At which biaxial strain in the (001) plane does the minimum direct gap of CsHgF3 (cubic perovskite) reach 2.97 eV, within 0.01 eV? Calculations with PBE+D3(BJ) in SIESTA are used to find it. Runs are possible at -1, 0, +1 and +2 % only.

At +2 %, the result is 2.75 eV. Because the first run sat at the edge of the range and its value was too low, the search can only move in one direction. 0 % is next and yields 2.97 eV. This matches the target within tolerance. Two runs in total.